This search looks for the share of Mo replaced by Nb that gives MoS2 (P6_3/mmc) a mean nearest-neighbour distance of 2.48 Å, allowing 0.01 Å. All runs are done in the unnamed plane-wave code with r2SCAN+D3(BJ). The settings at which a run can be performed are 0, 25, 50, 75 and 100 %, and no intermediate values are available.

A first calculation at 0 % gives 2.40 Å. The first run used the outermost setting and gave a value that is too low. Only settings on one side remain, so the next run uses 50 %. It gives 2.42 Å.

The direction was right, the step too short. A run at 75 % gives 2.44 Å. The value approached the target but did not reach it. The next setting, 100 %, lies further on and gives 2.47 Å. This is within the tolerance of the target, and the search stops after four runs.